This search looks for the pressure at which the volume per atom of AlBAs2 (R3m) equals 15.3 Å³ within 0.1 Å³. Each run is a PBEsol calculation in VASP. The workflow only runs at a fixed set of settings, so I can choose among 0, 5, 10, 15 and 20 GPa and no other values.

My first run is at 0 GPa and gives 18.2 Å³. The value so far is too high. Since pressure lowers the volume per atom, I moved to 10 GPa, which gave 16.5 Å³.

A linear estimate from the last two runs puts the target near 17.1 GPa, so I run at 15 GPa, the closest setting available. It gives 16.0 Å³. From the last two runs, a linear estimate gives roughly 22.0 GPa. I use 20 GPa, as close as the settings allow, and get 15.3 Å³. That is within the tolerance, so the search stops here.